Selection of sheets that contain zirconium by band gap

Which of 8 sheets that contain zirconium has a band gap of 0.570 eV, within 0.050 eV? The band gap is calculated for one candidate at a time with optB88-vdW in CP2K.

The mean nearest-neighbour distances of the candidates come from earlier calculations. They are as follows.

```
candidate           form  mean nearest-neighbour distance (Å)
ZrHfSnSe5S  single layer                               2.6309
Zr2PtSnS8       2 layers                               2.4800
ZrS2        single layer                               2.5770
ZrSe2       single layer                               2.7122
ZrHfS4          3 layers                               2.5546
ZrTe2       single layer                               2.9278
ZrHfSn2Se8  single layer                               2.7158
ZrO2        single layer                               2.1292
```

The choice is guided by earlier results for sheets that contain zirconium. In these, a larger mean nearest-neighbour distance mostly comes with a smaller band gap. First candidate: ZrS2, with a band gap of 1.192 eV. Too high. ZrSe2 is chosen next for its larger mean nearest-neighbour distance of 2.7122 Å. The result is 0.520 eV. This crystal is the one sought. The search ends.